# Strain along [001] under uniaxial stress needed for a given minimum direct gap in Ba3Ti2SnO9 (Amm2)

Calculations with r2SCAN+rVV10, run in VASP, were used to find the strain along [001] under uniaxial stress that brings the minimum direct gap of Ba3Ti2SnO9 (Amm2) to 2.82 eV, allowing a deviation of 0.01 eV. The crystal structures used here had been relaxed beforehand with PBE. Calculations for this entry are available only at 0, +0.8, +1.6 and +2.4 %.

Starting at +2.4 %, the calculation gives 3.06 eV. Too high at the extreme setting, so the next run moves inward. At +1.6 % the result is 2.98 eV. By a linear estimate from the last two runs, the target should lie near 0.00 %. Using the closest available setting, 0 %, gives 2.82 eV. This result lies within the tolerance, and the search ends.